### Adjusting biaxial strain in the (001) plane to reach a target volume per atom in MgAg3 (Cu3Au type)

Goal: find the biaxial strain in the (001) plane at which the volume per atom of MgAg3 (Cu3Au type) equals 17.87 Å³ to within 0.01 Å³. Method: optB88-vdW calculations in SIESTA. Only the following settings can be used in a run: 0, +0.5, +1 and +1.5 %.

The first setting tried is +1 %, which gives 17.98 Å³.
At this point the result is too high. It is known that stretching a crystal usually gives it more volume. Applying this, the next setting is 0 %, and the run gives 17.88 Å³.
The result meets the target of 17.87 Å³ within the tolerance. The search stops here.